# Adjustment of strain along [0001] under uniaxial stress to reach a target volume per atom in GaInP2 (P3m1)

The question considered here is the strain along [0001] under uniaxial stress at which GaInP2 (P3m1) attains a volume per atom of 22.816 Å³, with a tolerance of 0.020 Å³. Calculations with PBEsol, carried out in VASP, are used to answer it. Calculations are available only at -1, 0, +1 and +2 %.

The first run, at 0 %, gives 22.680 Å³.

Because stretching a crystal usually gives it more volume, a value that is too low points to +1 % as the next setting. This run gives 22.813 Å³.

This satisfies the tolerance. The search therefore ends, having required two runs in total.